**Which of the crystals that contain lead has the wanted bulk modulus?**

The goal here is to find, among 11 crystals that contain lead, a crystal with a bulk modulus of 51.47 GPa, within 2.00 GPa. Each candidate is calculated separately with PBE in GPAW. Earlier calculations give the volume per atom for every candidate, as shown in the following table.

```
candidate	volume per atom (Å³)
Sn2Pb2SeS3 (P4/mmm)	26.77
LaSn2Pb (P4/mmm)	28.81
BaSrTiPbO6 (Pmm2)	14.63
Li2CdPb (Heusler)	20.14
SnPbTe2 (R-3m)	33.93
MoGePbO6 (P312)	13.86
Cs2PbCl6 (Fm-3m)	35.03
CdPbTe2 (R-3m)	31.68
SiPb (zinc blende)	30.86
PbZrO3 (cubic perovskite)	14.58
SrPbF4 (R-3m)	17.36
```

Among crystals that contain lead, earlier results suggest that the bulk modulus is mostly lower when the volume per atom is larger. The search makes use of this trend. First, we calculate CdPbTe2. The result is 42.87 GPa. The value lies below the target. We therefore choose a crystal with a smaller volume per atom, namely SiPb (30.86 Å³), which gives 41.53 GPa. Here the rule of thumb fails: the result for SiPb lies further from the target. Other things besides the volume per atom matter, and we go on. Since the result is below the target, we look for a smaller volume per atom. LaSn2Pb, at 28.81 Å³, gives 52.26 GPa. This result meets the tolerance, so this crystal is the one we wanted.